## Search for a target band gap among crystals of space group I-42m

Calculations with G0W0@HSE06 in VASP 6.6.1 determine the band gap of 8 crystals of space group I-42m, one at a time, until one comes to 3.799 eV, within 0.090 eV. Geometries were taken from a prior relaxation with r2SCAN. Known values of the mean atomic mass for all candidates are given below.

| candidate | mean atomic mass (u) |
|---|---|
| ZnGa2SnN4 | 47.45 |
| ZnGa2GeN4 | 41.69 |
| In2CdGeP4 | 67.32 |
| MgIn2Se4 | 81.40 |
| HfZnGa2N4 | 54.92 |
| MgGa2Se4 | 68.52 |
| AlGaIn2Te4 | 104.59 |
| ZnGa2SiN4 | 36.12 |

For crystals of space group I-42m, earlier results link the mean atomic mass to the band gap: where the mean atomic mass is higher, the band gap is mostly smaller. The choice of candidates follows this.

The search starts with ZnGa2SiN4, which gives 4.479 eV.

The result exceeds the target. ZnGa2SnN4, whose mean atomic mass is higher at 47.45 u, follows and gives 2.146 eV.

Linear estimation places the target at a mean atomic mass near 39.42 u. Among the candidates left, ZnGa2GeN4 lies nearest, at 41.69 u, and its result is 3.406 eV.

The results so far and the rule guiding the search place the wanted crystal at a mean atomic mass between 36.12 u and 41.69 u. No untried candidate falls in this range. The closest result was that of ZnGa2GeN4, at 3.406 eV.